Which strain along [001] under uniaxial stress gives Sr2ZnMoO6 (Fm-3m) a volume per atom of 12.14 Å³, within 0.01 Å³? We address this with LDA calculations in SIESTA. Calculations are available only at -2, -1, 0, +1 and +2 %.

We start at 0 %. This gives 12.04 Å³. The result to date is too low. The next step follows from the fact that stretching a crystal usually gives it more volume. Setting +2 % gives 12.14 Å³. With this result inside the tolerance, the search stops.